## Finding the biaxial strain in the (001) plane that gives BaSrTi2O6 (Fm-3m) the wanted band gap

Calculations with VASP at the PBEsol level are employed to determine the biaxial strain in the (001) plane at which the band gap of BaSrTi2O6 (Fm-3m) equals 1.741 eV within 0.004 eV. Only the settings 0, +0.5, +1 and +1.5 % are accessible to the calculations, which restricts the comparison to these points.

The search begins at 0 %, where the result is 1.800 eV.

A value that is too high at the very end of the range leaves only the settings on one side to be tried, and the search accordingly moved to +1 %, where the result was 1.741 eV. The run at +1 %, giving 1.741 eV, satisfies the target, and the search ends after two runs.